Among 12 films that contain indium, we looked for one with an ionisation energy of 6.02 eV, within 0.09 eV. The ionisation energy was calculated with PBEsol in CP2K, candidate by candidate. We did not relax the structures here. That had been done earlier with PBE. Earlier work had computed the band gap for all candidates. The values follow.

```
candidate	crystal structure	film	band gap (eV)
LiInTe2(110)	I-42d	9.2 Å	1.61
InBiO3(100)	Pnma	9.1 Å	1.65
Al5In2N7(0001)	–	15 Å, In at the surface	0.43
Ga2InBiAs2(11-20)	P3m1	4.3 Å	1.19
In3SbAsN(11-20)	P3m1	8.3 Å	0.31
AlInO3(010)	Cc	12.3 Å	1.98
InAlN2(110)	I-42d	10.1 Å	0.91
In2O3(10-11)	R-3c	4.6 Å	0.99
InBP2(11-20)	P3m1	7.3 Å	0.57
InP(110)	zinc blende	6.3 Å	0.66
AlIn4P5(11-20)	R3m	6.2 Å	0.69
SrIn2As2(11-20)	P6_3/mmc	8.6 Å	0.19
```

Among films that contain indium, a larger band gap had mostly gone with a higher ionisation energy in earlier results. We used this to choose. AlIn4P5(11-20) was calculated first. The ionisation energy was 5.51 eV. The result was below the target. We chose In2O3(10-11), whose band gap was larger at 0.99 eV. It gave 5.99 eV. This was the crystal we were looking for. The search stopped.